The question is which biaxial strain in the (010) plane gives Si3SnO8 (C2/m) a band gap of 4.419 eV, allowing 0.020 eV. It is settled by r2SCAN calculations in GPAW. Calculations are available only at the following settings: -3, -2, -1 and 0 %.

The first run, at 0 %, gives 4.349 eV.

Too low a value at the very first setting, which lies at one end of the range, leaves settings on one side only. Of these, -1 % is tried next and gives 4.467 eV.

The search ends without a match. The target of 4.419 eV falls between the results for -1 % and 0 %, two neighbouring settings, and neither is within the tolerance. -1 % is closer, with 4.467 eV, and a straight line between the results meets the target at about -0.6 %.